# Finding a prescribed density within crystals that contain hydrogen

Using r2SCAN in VASP, we calculate the density of one candidate after another from 12 crystals that contain hydrogen until one comes within 0.20 g/cm³ of 15.77 g/cm³.

The table below gives the mean atomic mass of each candidate, which is known in advance.

```
candidate  structure  mean atomic mass (u)
H10SO4            P1                  7.08
Ta2H            C2/m                120.97
Y2GeH2         P-3m1                 50.49
ZrH2        fluorite                 31.08
AsH        rock salt                 37.96
HCl        rock salt                 18.23
LiH        rock salt                  3.97
NaH           P4/mmm                 12.00
ScH           I4/mmm                 22.98
Ti4H3          P-42m                 27.78
BaH4            C2/m                 28.27
GaH3O3           R-3                 17.25
```

Among crystals that contain hydrogen, a higher mean atomic mass has mostly gone together with a higher density in earlier results, and this is used to choose among the candidates.

For the first candidate, LiH, the density comes out at 0.83 g/cm³. Since the value falls short of the target, the next candidate should have a higher mean atomic mass. This is Ta2H, at 120.97 u, which yields 15.78 g/cm³. That matches the target, 15.77 g/cm³, and the search ends here.